The task is to pick from 13 crystals that contain silicon the one whose minimum direct gap comes within 0.200 eV of 1.451 eV. Calculations with PBEsol in VASP 6.6.1 are run for one candidate at a time. From earlier calculations we have the mean nearest-neighbour distance for each candidate. These values are shown below.

| candidate | mean nearest-neighbour distance (Å) |
|---|---|
| SiGe (C2/c) | 2.3763 |
| K2SiF6 (Fm-3m) | 1.9666 |
| Li4Zr2SiGeO10 (P-4m2) | 1.8368 |
| HfSiSe4 (I4_1/amd) | 2.3503 |
| SiSn3C4 (P-43m) | 2.0181 |
| SiGe6O8 (F-43m) | 1.8306 |
| SiO2 (Ama2) | 1.6193 |
| SiC7 (P3m1) | 1.5716 |
| Cu2SiS3 (Cmc2_1) | 2.1683 |
| SiGeSn2O8 (P3) | 1.7226 |
| ZnSi2SnO7 (C2) | 1.7044 |
| SiCO4 (C222_1) | 1.4261 |
| TiSi3O8 (C222) | 1.7926 |

Earlier results for crystals that contain silicon show that mean nearest-neighbour distance and minimum direct gap mostly move in opposite directions, so that a larger mean nearest-neighbour distance tends to go with a smaller value of minimum direct gap. We use this to guide the choice among the candidates.

Beginning with Li4Zr2SiGeO10, we find 4.607 eV.

The value lies above the target, so the next candidate should have a larger mean nearest-neighbour distance. We take HfSiSe4, with 2.3503 Å, and obtain 0.888 eV.

The value lies below the target, so the next candidate should have a smaller mean nearest-neighbour distance. We take Cu2SiS3, with 2.1683 Å, and obtain 1.480 eV.

We have therefore found the crystal we were looking for, after three runs in total.